At which strain along [010] under uniaxial stress does the volume per atom of Si13Ge (Cm) reach 20.273 Å³, within 0.020 Å³? We answer this with PET-OMAD-S calculations in UPET 0.3.1. Only the settings -1.6, -0.8, 0, +0.8 and +1.6 % are available for runs.

At 0 %, the calculation gives 20.200 Å³. Stretching a crystal usually gives it more volume. With the value so far too low, the search continues at +0.8 %, which yields 20.276 Å³. The result lies within the tolerance, and the search ends after two runs. Between the runs, exactly 20.273 Å³ corresponds to about +0.768 %.